Searching indium-doped crystals for a crystal with the change in volume per atom I need

Out of 14 indium-doped crystals, which one has a change in volume per atom of 2.53 % within 0.20 %? Candidates are calculated one at a time with PET-OMat-S in UPET to answer this. For each candidate, the distance to the site's neighbours is known from previous calculations and is shown below.

| candidate | crystal structure | defect | mean distance to neighbours (Å) |
|---|---|---|---|
| WSnO5 | C2 | In-doped, cell of 28 atoms | 2.174 |
| Si3GeSn2N8 | C2 | In-doped, cell of 28 atoms | 2.109 |
| ZnCdO2 | P3m1 | In-doped, cell of 32 atoms | 2.091 |
| Cd4TeSe3 | P3m1 | In-doped, cell of 32 atoms | 2.788 |
| GeSn | Imm2 | In-doped, cell of 30 atoms | 2.672 |
| Si7Sn | P3m1 | In-doped, cell of 32 atoms | 2.548 |
| La3SnO3 | C2/m | In-doped, cell of 28 atoms | 3.878 |
| SrTiO3 | Amm2 | In-doped, cell of 30 atoms | 2.130 |
| SrSnB2O6 | R-3 | In-doped, cell of 40 atoms | 2.177 |
| Ge2SiN4 | R3m | In-doped, cell of 28 atoms | 2.044 |
| SiGeN2O | P2_1 | In-doped, cell of 30 atoms | 2.076 |
| Si3Ge3N8 | P-6 | In-doped, cell of 28 atoms | 2.053 |
| CrMo3N4 | P-6m2 | In-doped, cell of 32 atoms | 2.334 |
| SiSn3O8 | Cmmm | In-doped, cell of 24 atoms | 2.148 |

In earlier results for indium-doped crystals, those with a larger distance to the site's neighbours have mostly had a smaller change in volume per atom, and this guides the choice here.

In-doped SiSn3O8 was calculated first and gives a change in volume per atom of 1.38 %.

That is too low, so the next candidate should have a distance to the site's neighbours that is smaller: In-doped Ge2SiN4, with 2.044 Å. It gives 4.10 %.

The result is too high, so a crystal whose distance to the site's neighbours is larger comes next. That is In-doped SrTiO3 (2.130 Å), which gives 3.32 %.

Unfortunately this one ends without a hit. Every result so far, read together with the rule that steered the search, points to a distance to the site's neighbours between 2.130 Å and 2.148 Å, and none of the candidates we haven't tried yet lies in that range. For the record, In-doped SrTiO3 came closest to 2.53 % with 3.32 %.